At which strain along [100] under uniaxial stress does the volume per atom of W3MoS8 (Imm2) reach 17.49 Å³, within 0.02 Å³? Calculations with PBE+D3(BJ) in VASP answer this. Calculations can be done at -2, -1, 0, +1 and +2 % and at no other setting.

The first value, obtained at 0 %, is 17.38 Å³. It is known that stretching a crystal usually gives it more volume. With the current value too low, the search continues at +1 %, which yields 17.49 Å³. This is within the tolerance, and the search ends.